### Matching a target minimum optical phonon frequency within crystals of space group Cmc2_1

We search among 12 crystals of space group Cmc2_1 for a crystal with a minimum optical phonon frequency of 73.00 cm⁻¹, within 7.00 cm⁻¹. We calculate the minimum optical phonon frequency for one candidate at a time with PET-OMat-S in UPET. The table below gives the bulk modulus of every candidate from earlier calculations.

```
candidate	bulk modulus (GPa)
CsKTe3	11.7
MgZn2Se2S	55.6
MoCS	217.4
Cu2GeSe2S	63.1
CrMo2N3	290.7
Ag2GeTe3	39.0
Li2La2Si2Pb	53.7
Pd4Si3Ge	135.2
MgCdHgO3	92.4
Sc2AlN3	153.6
TaNbN2	332.3
ZrTi3Si4	142.2
```

Earlier results for crystals of space group Cmc2_1 show that those with a higher bulk modulus mostly have a higher minimum optical phonon frequency, and this guides the choice of candidates.

For Sc2AlN3, the first candidate, the calculation gives 220.35 cm⁻¹. The value exceeds the target. We therefore choose CsKTe3, whose bulk modulus is lower at 11.7 GPa, and obtain 23.45 cm⁻¹. From a straight line through the two most recent results, the target corresponds to a bulk modulus of about 47.4 GPa. The closest remaining crystal is Li2La2Si2Pb (53.7 GPa), with a result of 47.83 cm⁻¹. A straight line through the last two results puts the target at a bulk modulus of about 97.1 GPa. Of the remaining candidates, MgCdHgO3 comes closest (92.4 GPa) and gives 22.42 cm⁻¹. With MgCdHgO3, the value moves the wrong way, which shows that factors besides the bulk modulus matter. We proceed with further candidates. Since the result is too low, the next candidate has a higher bulk modulus. ZrTi3Si4 (142.2 GPa) gives 137.90 cm⁻¹. A linear estimate from the last two results places the target near a bulk modulus of 114.2 GPa. The nearest remaining candidate, Pd4Si3Ge with 135.2 GPa, yields 68.62 cm⁻¹. The crystal thus meets the target of 73.00 cm⁻¹, and no further candidate is needed.